Our task is to locate the pressure that brings the mean nearest-neighbour distance of LaVO4 (I4_1/amd) to 1.8236 Å, within 0.0008 Å, by means of mBEEF calculations in VASP 6.6.1. The search is restricted to the settings at which runs can be performed, namely 0, 1.5, 3 and 4.5 GPa.

At 0 GPa, the initial run gives 1.8391 Å. We know from physics that pressure usually brings the atoms closer together. With the present value too high, the appropriate next setting is 3 GPa, and the calculation there gives 1.8283 Å.

Drawing a straight line through the two most recent points, we expect the target at roughly 4.3 GPa. The closest setting we can use is 4.5 GPa. It gives 1.8233 Å. The result is within the tolerance, so the target of 1.8236 Å is met and no further runs are needed.